### Finding the share of Te replaced by Se that gives Te (P3_121) its desired mean nearest-neighbour distance

The aim here is to find the share of Te replaced by Se at which Te (P3_121) attains a mean nearest-neighbour distance of 2.61 Å, to within 0.02 Å. The answer comes from calculations with PBE+D3(BJ), run in Quantum ESPRESSO. Within this study, a crystal can be computed at 0, 50, 91.7 and 100 % only.

Starting at 100 % gives a value of 2.44 Å. Since the first run already used an extreme setting and its result came out too low, there was no choice about the direction of the next step. That step was 50 %, with a result of 2.62 Å. This meets the target within the tolerance, and two runs were needed in all. Interpolation suggests that the precise value of 2.61 Å lies at around 52.78 %.